One candidate at a time, the bulk modulus is calculated with PET-OMat-S in UPET until one of 13 crystals of space group C2/m that contain palladium gives 107 GPa within 6 GPa.

Known formation energy per candidate, taken from previous calculations:

```
candidate,formation energy (eV/atom)
Li4NiPdAs4,-0.4807
Na4NiPdAs4,-0.3869
FeNi4Pd2,0.0077
In2NiPd,-0.3280
Au3Pd2,-0.0997
Co6Pd,0.0444
NaLiPd6,-0.1249
AgHgPd2,-0.0790
Mg4ZnPd,-0.2968
Au4Pd,-0.0766
K4NiPdAs4,-0.4430
Cd4Pd3,-0.2254
CaLaPd4Ge4,-0.7803
```

For crystals of space group C2/m that contain palladium, formation energy and bulk modulus have mostly risen together in earlier results: a higher formation energy, a higher bulk modulus. Candidates are picked accordingly.

For CaLaPd4Ge4, calculated first, the result is 90 GPa. Being below the target, this result points to a crystal with a higher formation energy. K4NiPdAs4, whose formation energy is -0.4430 eV/atom, gives 19 GPa. Contrary to the expected trend, K4NiPdAs4 ends up further from the target. The formation energy does not account for everything. A higher formation energy should raise the result. Candidate AgHgPd2 (-0.0790 eV/atom) gives 116 GPa. Straight-line estimate: formation energy -0.1128 eV/atom. Next: NaLiPd6, at -0.1249 eV/atom. Result 108 GPa. This crystal is the one sought. Search complete.